This section looks for a net spin moment per atom of 0.622 μB among 9 crystals of space group Cmmm that contain palladium, with a tolerance of 0.050 μB. Calculations use PBEsol in Quantum ESPRESSO and are done one by one. For each candidate, the density of states near the Fermi level from earlier calculations is shown in the table.

```
candidate    DOS within 0.2 eV of the Fermi level (states/eV per atom)
Ni2PdPt                                                           1.56
CoPd                                                              0.96
Mn3AuPd2                                                          0.60
Fe2Ni2PdPt3                                                       0.84
Fe2PdPt                                                           0.64
FePd3                                                             0.97
Ni3Pd                                                             1.63
MnFePdPt                                                          0.95
MnNi2Pd2Pt3                                                       1.36
```

Earlier data on crystals of space group Cmmm that contain palladium show a trend. A higher density of states near the Fermi level mostly comes with a smaller net spin moment per atom.

The search begins with Fe2Ni2PdPt3. The calculated net spin moment per atom is 1.183 μB. The value is above the target, so we pick a higher density of states near the Fermi level. MnNi2Pd2Pt3 has 1.36 states/eV per atom and gives 0.668 μB. That is within the tolerance, so this crystal is the one sought. The search took two runs.